Which pressure gives H3SeC4 (P2_1/c) a minimum optical phonon frequency of 57.14 cm⁻¹? We accept results within 1.00 cm⁻¹. The calculations use the unnamed code with HSE06+D3(BJ). Only a fixed set of settings can be used. These are 0, 1.5, 3 and 6 GPa.

We start at 0 GPa. The result is 31.40 cm⁻¹. The first setting lies at the end of the range. Its value is too low. So the search continues on the one side that is left, with 1.5 GPa. This gives 41.29 cm⁻¹. Fit a straight line to the last two points. It predicts the target at about 3.9 GPa. So we try 3 GPa, which gives 47.95 cm⁻¹. By a straight line through the last two runs, the target lies near 5.1 GPa. The nearest setting is 6 GPa. It yields 57.78 cm⁻¹. That is within the tolerance, so the search stops here.